We look for a crystal among 8 crystals that contain fluorine whose minimum direct gap is 8.45 eV, to within 0.20 eV. Each candidate is calculated in turn with LDA, using VASP 6.6.1. These calculations start from structures that had previously been relaxed with r2SCAN.

Each candidate's mean atomic mass, which is known beforehand, is given below.

```
candidate   structure  mean atomic mass (u)
NaMgF3           Pnma                    21
BaZnF4         Cmc2_1                    46
NaScF4            P-6                    24
BeF2           P3_121                    16
RbAsF6            R-3                    34
Ba2CdSe2F2      P-4m2                    83
SnPbF4         C222_1                    67
ZnIn2F4        I4/mmm                    53
```

In earlier results for crystals that contain fluorine, crystals with a higher mean atomic mass were mostly found to have a smaller minimum direct gap. This is taken into account when selecting the next candidate.

1. We start with NaScF4, which gives 5.97 eV.
2. This is too low, so a crystal with a lower mean atomic mass is next: BeF2, whose mean atomic mass is 16 u. It gives 8.39 eV.

This crystal therefore meets the requirement, which completes the search.